Using GPAW with PBE+D3(BJ), the band gap is calculated for candidates from 16 crystals that contain sulfur, one at a time, until one reaches 2.683 eV within 0.100 eV. Each structure had already been relaxed with PBE, and these calculations were performed on the resulting geometries. Each candidate's mean atomic mass is known beforehand and is given in the table below.

<table>
<tr><th>candidate</th><th>mean atomic mass (u)</th></tr>
<tr><td>Zn2CdHgS4 (P3m1)</td><td>72</td></tr>
<tr><td>AlGaIn2S6 (R3)</td><td>52</td></tr>
<tr><td>Cd3Se2S (Cm)</td><td>88</td></tr>
<tr><td>MgCdTeS (Cm)</td><td>74</td></tr>
<tr><td>ZnCdSeS (P3m1)</td><td>72</td></tr>
<tr><td>Al2SeS (Pmn2_1)</td><td>41</td></tr>
<tr><td>AlGaCdS4 (P2)</td><td>48</td></tr>
<tr><td>SrAl2S4 (Cccm)</td><td>39</td></tr>
<tr><td>NaInCuS3 (Imm2)</td><td>50</td></tr>
<tr><td>SrAlInS4 (Ama2)</td><td>51</td></tr>
<tr><td>Au3Bi2PS6 (P-3m1)</td><td>103</td></tr>
<tr><td>Ga2CdS4 (I-4)</td><td>54</td></tr>
<tr><td>Mg3HgS4 (P3m1)</td><td>50</td></tr>
<tr><td>CuPb4Se4S4 (R3m)</td><td>103</td></tr>
<tr><td>Al2CdS4 (I-4)</td><td>42</td></tr>
<tr><td>MgCdS2 (P3m1)</td><td>50</td></tr>
</table>

The choice is guided by earlier results for crystals that contain sulfur, in which a higher mean atomic mass usually accompanies a smaller band gap. Starting with AlGaCdS4 gives a band gap of 2.393 eV. With the value below the target, a candidate with a lower mean atomic mass is needed, and Al2CdS4 (42 u) gives 2.694 eV. That matches the target of 2.683 eV to within tolerance, so this crystal is the one sought, found after two runs.